# Biaxial strain in the (100) plane as a control parameter for the density of Sr2HfO4 (I4/mmm)

For Sr2HfO4 (I4/mmm), the biaxial strain in the (100) plane required to bring the density to 6.48 g/cm³, within 0.02 g/cm³, was established by a series of PBE calculations with VASP. No runs are possible at settings other than -1.6, -0.8, 0, +0.8 and +1.6 %.

At 0 %, a value of 6.39 g/cm³ was obtained.

The value obtained so far was too low. Since stretching a crystal usually lowers its density, the search moved to -1.6 %, which gave 6.55 g/cm³.

Linear estimation from the last two runs gives approximately -0.90 %. The calculation was therefore performed at -0.8 %, the nearest setting available, and gave 6.47 g/cm³.

Agreement within the tolerance was thereby reached after three runs, and the search was ended.